The mean nearest-neighbour distance of ZrHfNi2Si4 (Pm) should come to 2.4522 Å, within 0.0030 Å. The question is which biaxial strain in the (001) plane achieves this. Runs with LDA in VASP are used to find out. Only -3, -1.5, 0, +1.5 and +3 % can be used. Other settings are not available for runs.

At −1.5 %, the first calculation gives 2.4119 Å. So far the result is too low. Since stretching a crystal usually moves its atoms apart, the search moves to +1.5 %. That run gives 2.4375 Å. A linear estimate from the last two runs points to about +3.2 %. The closest setting that can be used is +3 %. The result there is 2.4519 Å. The target is met. The search ends here, after three runs.

The runs above are summarized in the table below. They are listed in the sequence in which they were run.

```
strain (%)  mean nearest-neighbour distance (Å)
−1.5                                     2.4119
1.5                                      2.4375
3                                        2.4519
```